Which of 11 crystals that contain selenium attains a band gap of 0.388 eV, within a tolerance of 0.070 eV? Candidates are calculated in turn, at the PBE level in ABINIT.

The table below lists the formation energy of each candidate, taken from calculations carried out previously.

```
candidate           formation energy (eV/atom)
BeCdSeS (P3m1)                          −0.584
Mg6Se5S (P3m1)                          −1.282
Cs6Se2ICl (P-6m2)                       −1.224
Zn2Cd2TeSe3 (Fmm2)                      −0.595
Sc2CdSe4 (P-42m)                        −1.197
Mg2Cd6Se5S3 (Cm)                        −0.799
ZnIn2Se4 (spinel)                       −0.536
MgZn2SeS2 (P3m1)                        −0.972
In2Pt10SeC (Pmmm)                        0.027
Na2Se (P6_3/mmc)                        −0.979
MgHgTeSe (Pmm2)                         −0.601
```

Among crystals that contain selenium, a higher formation energy has generally gone together with a smaller band gap in earlier results. The search makes use of this.

The first candidate is In2Pt10SeC, whose band gap comes out at 0.000 eV. The next candidate, ZnIn2Se4, has a lower formation energy, namely −0.536 eV/atom, since the last result was too low. Its value is 0.000 eV. This is too low, so a crystal with a lower formation energy is taken next: Mg2Cd6Se5S3, whose formation energy is −0.799 eV/atom. It gives 0.914 eV. The two most recent results, taken as lying on a straight line, indicate a formation energy of approximately −0.648 eV/atom. MgHgTeSe, with −0.601 eV/atom, is closest to this and yields 0.381 eV. After four runs, MgHgTeSe is found to meet the target of 0.388 eV, with 0.381 eV.